## Locating the biaxial strain in the (0001) plane at which WN (wurtzite) reaches a target volume per atom

For WN (wurtzite), we search for the biaxial strain in the (0001) plane that brings the volume per atom to 11.53 Å³ within 0.02 Å³. Each run is a PET-MAD-S 1.6 calculation in UPET. The choice is limited to -3.6, -2.4, -1.2 and 0 %. Runs at other settings are not possible.

At 0 %, the first calculation gives 11.84 Å³. The result so far is too high, and stretching a crystal usually gives it more volume. On that basis the search continues with -1.2 %, which returns 11.69 Å³. The last two points, joined by a straight line, suggest about -2.5 %. We take the nearest available setting, -2.4 %, which gives 11.53 Å³. This meets the target of 11.53 Å³ within the tolerance, so no further runs are needed.